The aim of this search is to find which of 12 films that contain barium has a minimum direct gap of 2.00 eV, within 0.10 eV. The minimum direct gap is calculated with PBE in VASP 6.6.1 for one candidate at a time. The following table collects the mean nearest-neighbour distance of every candidate, taken from earlier calculations.

| candidate | crystal structure | film | mean nearest-neighbour distance (Å) |
|---|---|---|---|
| Ba2LaNbO6(010) | C2/m | 6.1 Å | 2.15 |
| BaCdSbF(100) | P4/nmm | 4.6 Å | 2.69 |
| Ba2TiO4(001) | I4/mmm | 13.5 Å | 2.22 |
| BaWO4(001) | I4_1/a | 9.7 Å | 1.96 |
| BaO2(001) | I4/mmm | 6.9 Å | 1.89 |
| BaLaGaO4(100) | I4mm | 6.0 Å | 2.10 |
| BaAg2SnSe4(001) | I222 | 4.3 Å | 2.65 |
| BaMg2Sb2(10-11) | P-3m1 | 7.4 Å | 2.91 |
| BaSiN2(001) | Cmce | 11.5 Å | 1.98 |
| BaCO3(11-20) | R3m | 5.4 Å | 1.58 |
| BaO(110) | rock salt | 7.9 Å | 2.52 |
| BaCd2P2(10-11) | P-3m1 | 3.4 Å | 2.72 |

Among films that contain barium, earlier results show that those with a larger mean nearest-neighbour distance mostly have a smaller minimum direct gap. This trend guided the choice of candidates.

The first calculation is made for BaLaGaO4(100) and gives 1.46 eV. As this is below the target, the next candidate is BaO2(001), whose mean nearest-neighbour distance of 1.89 Å is smaller. Its calculation yields 2.60 eV. A linear estimate from the two most recent results places the target near a mean nearest-neighbour distance of 2.00 Å. Among the crystals left, BaSiN2(001), with 1.98 Å, is closest and yields 1.99 eV. Since this lies within the tolerance, the crystal in question is the one sought, and the search stops after three runs.